## Tuning the mean nearest-neighbour distance of Ta3Nb2N5 (Amm2) by biaxial strain in the (001) plane

Calculations with PET-OMAD-S in UPET were used to determine at which biaxial strain in the (001) plane the mean nearest-neighbour distance of Ta3Nb2N5 (Amm2) came to 2.2168 Å, within 0.0010 Å. The calculations were restricted to the settings -1, -0.5, 0, +0.5 and +1 %, and no other values were accessible.

The first run, at -1 %, gave 2.1956 Å. The result up to this point had been too low. As stretching a crystal usually moves its atoms apart, -0.5 % lay on the side that should correct this, and it gave 2.2010 Å. A straight line through the last two runs reached the target at about +0.96 %. The nearest available setting was +1 %, which gave 2.2166 Å. This was within the tolerance, and the search ended there.